### Finding the thickness of a film with (0001) faces that gives In3Cd (P6_3/mmc) a chosen work function

The aim is to find the thickness of a film with (0001) faces at which the work function of In3Cd (P6_3/mmc) reaches 3.97 eV, within 0.01 eV. Calculations with PBE in GPAW 26.7.0 answer this. The available runs cover the settings 5.4, 8.1, 10.8 and 13.5 Å. No other setting can be run.

The first run, at 13.5 Å, gives 3.81 eV. The first run was made at an extreme setting. Its result was too low. This left only the settings on one side as candidates. The next choice was 10.8 Å, which gave 3.82 eV. A larger step in the same direction is needed. The run at 8.1 Å gives 3.90 eV. The target has not yet been reached in this direction. Continuing to 5.4 Å gives 3.97 eV. This value is within the tolerance. The search ends after four runs.